### Biaxial strain in the (001) plane needed for a given volume per atom in Rb2SnBr6 (Fm-3m)

Which biaxial strain in the (001) plane gives Rb2SnBr6 (Fm-3m) a volume per atom of 32.85 Å³, within 0.04 Å³? Runs with PBEsol in VASP 6.6.1 settle it. The available settings are -2.25, -1.5, -0.75 and 0 %, and no others can be run.

Starting at 0 % gives 33.33 Å³.
So far the result is too high. Because stretching a crystal usually gives it more volume, the search moves to -0.75 %, which gives 33.09 Å³.
A straight line through the two latest runs points to about -1.50 %. The run at -1.5 %, closest to it, gives 32.83 Å³.
Close enough to the target. Search finished after three runs.